Calculations with Quantum ESPRESSO, using PBEsol, are performed candidate by candidate in order to find which of 10 chlorine-doped crystals has a substitution energy of 1.026 eV, within 0.200 eV. The distance to the site's neighbours of every candidate is already known from previous calculations. The values are as follows.

```
candidate    crystal structure                      defect  mean distance to neighbours (Å)
Ba3Sr3P4O16               C2/m  Cl-doped, cell of 26 atoms                            2.806
CdHgS2                    P3m1  Cl-doped, cell of 36 atoms                            2.854
ZrHf3C3N                   R3m  Cl-doped, cell of 32 atoms                            2.481
Cd2TeSe                   P3m1  Cl-doped, cell of 36 atoms                            2.852
SnO2                  P4_2/mnm  Cl-doped, cell of 24 atoms                            2.471
SnSiO4                    Cmmm  Cl-doped, cell of 24 atoms                            2.149
Pb2TeS                    R-3m  Cl-doped, cell of 28 atoms                            3.155
ZrHf2TiN4                 Pmmm  Cl-doped, cell of 32 atoms                            2.467
Ti5S8                     C2/m  Cl-doped, cell of 26 atoms                            2.557
TiO2                        C2  Cl-doped, cell of 24 atoms                            2.361
```

Which candidate to try is decided with reference to chlorine-doped crystals, for which earlier work shows that a larger distance to the site's neighbours is mostly accompanied by a lower substitution energy.

1. We begin with Cl-doped CdHgS2, which gives −0.163 eV.
2. To raise the result, a candidate with a smaller distance to the site's neighbours is needed, and Cl-doped Ba3Sr3P4O16 (2.806 Å) is calculated next, giving 4.596 eV.
3. To lower the result, a candidate with a larger distance to the site's neighbours is needed, and Cl-doped Cd2TeSe (2.852 Å) is calculated next, giving 0.292 eV.

Taken together, the results so far and the rule that guided the search require the sought crystal to have a distance to the site's neighbours between 2.806 Å and 2.852 Å, yet none of the candidates still untried falls within that interval. The closest result, 0.292 eV, was that of Cl-doped Cd2TeSe.